Which of the 14 crystals of space group F-43m reaches a band gap of 0.91 eV, within 0.20 eV? We answer this by calculating candidates one at a time with LDA in GPAW 26.7.0. We did not relax the structures with the same method. They had been relaxed with r2SCAN before these calculations. To guide the choice, the table gives the mean atomic mass of every candidate, which we already have.

| candidate | mean atomic mass (u) |
|---|---|
| Sc4ZnCdO8 | 34.7 |
| CsClO4 | 38.7 |
| MgCu4Sn | 66.2 |
| ZnIn4CdS8 | 63.8 |
| ZnGa4CdO8 | 41.8 |
| BaCaCoWO6 | 51.6 |
| ZrSiO4 | 30.6 |
| Ni2AgSn | 86.0 |
| LiHfTiBiO6 | 53.8 |
| BaSrZrNbO6 | 50.5 |
| BaNaHfNbO6 | 52.8 |
| Y4MgZnS8 | 50.1 |
| KSrZrNbO6 | 40.7 |
| SnSiO4 | 35.1 |

Among crystals of space group F-43m, a higher mean atomic mass has mostly gone together with a smaller band gap in earlier results. That trend helps decide which candidate to try next.

A first run for BaCaCoWO6 yields 0.00 eV. That is too low, so the next candidate should have a lower mean atomic mass. We chose KSrZrNbO6, whose mean atomic mass is 40.7 u, and it gives 2.29 eV. The last two results define a straight line that reaches the target at a mean atomic mass of about 47.3 u. Among those left, Y4MgZnS8 is closest (50.1 u), and its result is 0.97 eV. This crystal is the one we were looking for, so the search stops here.